Control of minimum direct gap in Si3Ge5 (P3m1) by biaxial strain in the (0001) plane

Using r2SCAN in GPAW, runs at several settings of the biaxial strain in the (0001) plane are made until the minimum direct gap of Si3Ge5 (P3m1) lies within 0.03 eV of 0.27 eV. Calculations are available only at -1.2, 0, +1.2 and +2.4 %.

We start at 0 %, which gives 0.66 eV. This lies above the target, and the direction is not yet known. The second run, at -1.2 %, gives 0.86 eV. Drawing a straight line through the last two results gives about +2.3 % for the target. We use +2.4 %, the nearest available setting, and obtain 0.27 eV. This meets the target of 0.27 eV within the tolerance, and no further runs are needed.